The question is which of 11 crystals that contain sodium has an elastic constant C44 of 52.9 GPa, within 3.0 GPa. The elastic constant C44 is calculated for one candidate at a time with PET-OMAD-S+D3(BJ) in UPET 0.3.1. The volume per atom of each candidate is known from earlier calculations and is listed below.

| candidate | structure | volume per atom (Å³) |
|---|---|---|
| NaAlSi2N4 | I-4 | 10.22 |
| NaLiCl2 | P4/mmm | 18.44 |
| NaSrIn3P4 | P-43m | 26.27 |
| NaInCd2Se4 | I-42m | 28.10 |
| NaCdP | P6_3mc | 23.59 |
| NaTaSeS | P-6m2 | 17.73 |
| NaTaO3 | P4/mbm | 11.66 |
| NaLi2As | Heusler | 14.96 |
| NaVSeS | P-6m2 | 16.38 |
| Na2O | Pn-3m | 20.09 |
| BaNa2S2 | P-3m1 | 25.27 |

Among crystals that contain sodium, the volume per atom and the elastic constant C44 have mostly moved in opposite directions in earlier results: where the volume per atom is larger, the elastic constant C44 is usually lower. The search uses this as a guide.

Starting with NaTaO3, the elastic constant C44 is 84.5 GPa. The result is above the target. I turn to a crystal with a larger volume per atom, NaVSeS (16.38 Å³), which gives 50.4 GPa. So this is the crystal that fits the target of 52.9 GPa. The search ends after two runs.